Candidates come from a set of 12 crystals of space group P3m1, and PET-OMAD-S calculations in UPET give the maximum zone-centre phonon frequency without LO shift of each in turn until one reaches 863 cm⁻¹, within 20 cm⁻¹. The following table gives the mean atomic mass of the candidates, known before the search.

| candidate | mean atomic mass (u) |
|---|---|
| In3SbP2 | 88.03 |
| AlInAsP | 61.92 |
| ScInN2 | 46.95 |
| ScGa2B3As6 | 55.53 |
| SrZnCdAs2 | 83.05 |
| Ge2SnSe2S | 75.66 |
| ZrSi3SnC3 | 41.28 |
| AlGa2Sb3 | 88.62 |
| CaAl2SiPb | 65.87 |
| TiNb2CN2 | 45.62 |
| HfTi5CN5 | 41.66 |
| CdPbTe2 | 143.70 |

The search draws on earlier results for crystals of space group P3m1, which show that a higher mean atomic mass mostly comes with a lower maximum zone-centre phonon frequency without LO shift. We start with ScInN2, which gives 574 cm⁻¹. To bring the result up toward the target, we choose a lower mean atomic mass: ZrSi3SnC3 with 41.28 u, giving 856 cm⁻¹. This meets the target of 863 cm⁻¹, and the search stops after two runs.